We want a crystal among 10 crystals that contain oxygen whose elastic constant C11 is 214.3 GPa to within 6.0 GPa. Each candidate is calculated separately with SevenNet-0 in SevenNet. Known formation energies from earlier calculations, one per candidate:

```
candidate   structure  formation energy (eV/atom)
PbSb2O6         P-31m                       -1.47
InCuO2       P6_3/mmc                       -1.18
YTiAl2O6        P-3m1                       -3.04
LiPbBO4           I-4                       -1.68
Ba2Sn3PbO9     P4/mmm                       -1.95
HfTiSiGeO8      I-4m2                       -2.68
ScZn4InO7    P6_3/mmc                       -1.86
Sc2SO2         I4/mmm                       -2.94
TaPb2BiO6         R-3                       -1.78
Cs6IBrO2       P4/mmm                       -1.30
```

In earlier results on crystals that contain oxygen, the elastic constant C11 was mostly lower for those with a higher formation energy. This trend guides the choice.

The first candidate is TaPb2BiO6, with an elastic constant C11 of 171.2 GPa.

To raise the value, the next choice has a lower formation energy: Ba2Sn3PbO9, with -1.95 eV/atom, giving 250.8 GPa.

A straight line through the last two results puts the target at a formation energy of about -1.87 eV/atom. Of the remaining candidates, ScZn4InO7 comes nearest (-1.86 eV/atom) and gives 210.7 GPa.

That matches the target of 214.3 GPa, and the search among the crystals stops here.